Using HSE06@PBE in GPAW, we calculate the band gap of 16 crystals that contain magnesium one by one until one reaches 5.6 eV within 0.2 eV. Before these calculations, we relax the crystal structures with PBEsol. We start from the mean atomic mass, which the table gives for each candidate.

```
candidate      structure  mean atomic mass (u)
Mg2Pb3SeS4          Imm2                    88
NaMgSb            P4/nmm                    56
Mg2ZnCdO4          P-4m2                    36
MgPbSeS              R3m                    86
MgCd5S6             P3m1                    65
Mg2AlGa3O8          R-3m                    29
Mg3Te2S             P3m1                    60
MgSiN2            Pna2_1                    20
Mg6TeSeS4           P3m1                    40
CsNaMgSe2          P-4m2                    68
LiMgN           P4_2/mmc                    15
Rb4SrMgZn2F12     I4/mmm                    41
MgCd3Sn4O8          P3m1                    60
Mg4CdSnO6          P-3m1                    35
MgZnAl4Se8         F-43m                    59
MgBe5B4O12          P2/m                    14
```

Earlier results for crystals that contain magnesium show that those with a higher mean atomic mass mostly have a smaller band gap. This guides the choice of candidates.

The first candidate is MgCd3Sn4O8, and its band gap comes out as 0.9 eV. Since the value lies below the target, we choose a lower mean atomic mass and calculate MgBe5B4O12 (14 u), which gives 7.3 eV. From a linear estimate, the target lies at a mean atomic mass of about 26 u. Among the candidates left, Mg2AlGa3O8 is closest with 29 u, giving 5.2 eV. A linear estimate from the last two results suggests a mean atomic mass of about 26 u. Among those left, MgSiN2 is nearest, at 20 u. Its result is 5.5 eV. The search therefore ends with this crystal after four runs.